At what share of Sb replaced by As does the lattice parameter a of ScSbTe2Se (single layer) come to 4.084 Å, within 0.007 Å? The runs below, done with WC in SIESTA 5.4.2, answer this. I should say that runs are possible at 0, 33.3, 66.7 and 100 % and at nothing in between.

At 100 %, the first calculation gave 3.985 Å. The first run was at one end of the available settings, and its result came out too low. That leaves only the settings on one side, so the next run used 66.7 %, which gives 4.027 Å. A linear estimate from the last two runs gives about 22 %. The next run was therefore at 33.3 %, the nearest available setting, with a result of 4.064 Å. The linear estimate from the two latest runs is about 15 %. At 0 %, the nearest setting available, the result was 4.097 Å. The two neighbouring settings 0 % and 33.3 % give results on either side of 4.084 Å, and neither is within the tolerance. The better of them is 0 %, with 4.097 Å. A straight line between the two results meets the target at about 13 %, which falls between the available settings.